Which share of Al replaced by Sc brings the density of Al3GaB2N6 (Cm) to 3.921 g/cm³ within 0.005 g/cm³? Runs with PBE in the unnamed code answer this. The available settings are 0, 33.3, 66.7 and 100 %. No other settings can be run.

Starting at 33.3 % yields 3.907 g/cm³.

The result is below the target. A single run cannot tell the direction, so the next one is at 66.7 %. It gives 3.921 g/cm³.

At 66.7 %, the value is 3.921 g/cm³, close enough to 3.921 g/cm³. Total: two runs.